Minimum direct gap as a selection criterion within crystals that contain indium

We searched 9 crystals that contain indium for one with a minimum direct gap of 0.844 eV, to within 0.060 eV. Candidates were calculated one after the other with r2SCAN+D4 in the unnamed plane-wave code.

Earlier calculations give the volume per atom of every candidate. These values are collected in the table below.

\begin{tabular}{lr}
\hline
candidate & volume per atom (Å³) \\
\hline
GaIn2As2P (Cm) & 25.27 \\
KMg2InS4 (I-42m) & 24.66 \\
InSe (P6\_3/mmc) & 29.95 \\
Al2In3N5 (I-4m2) & 13.21 \\
GaIn3P4 (Pmm2) & 24.04 \\
Al2In3Sb5 (I-4m2) & 32.44 \\
Al2In3P5 (I-4m2) & 23.31 \\
InGaZnO4 (Imma) & 11.41 \\
Al2In3As5 (I-4m2) & 25.84 \\
\hline
\end{tabular}

Among crystals that contain indium, a larger volume per atom mostly goes with a smaller minimum direct gap, according to earlier results. This guides which candidate to try next.

The first candidate is GaIn3P4, whose minimum direct gap comes out as 1.240 eV. This is above the target, so we turned to Al2In3As5, whose volume per atom of 25.84 Å³ is larger. Its result is 0.913 eV. This is too high, so the next candidate should have a larger volume per atom. We chose InSe, with a volume per atom of 29.95 Å³, which gives 0.882 eV. This crystal therefore meets the requirement, and no further candidates need to be calculated.